### Tuning the maximum atomic spin moment of Lu3Mn3Ga2Si (P-6) through the biaxial strain in the (0001) plane

Using GPAW and PBEsol, we look for the biaxial strain in the (0001) plane at which the calculated maximum atomic spin moment of Lu3Mn3Ga2Si (P-6) equals 2.42 μB, allowing a deviation of 0.01 μB. Only -3, -2, -1 and 0 % are available as settings for the runs, and any answer must be chosen from among them.

Our first run is at −3 %, and it comes out at 2.30 μB. Run one took an extreme setting and fell short. Settings on one side are all that is left. Trying −2 % gives 2.37 μB. The linear estimate based on the last two runs is about −1.3 %. Since −1 % is the nearest setting we have, we run there and find 2.42 μB. Since the value now falls within the tolerance, no further runs are needed, and the search finishes after three runs.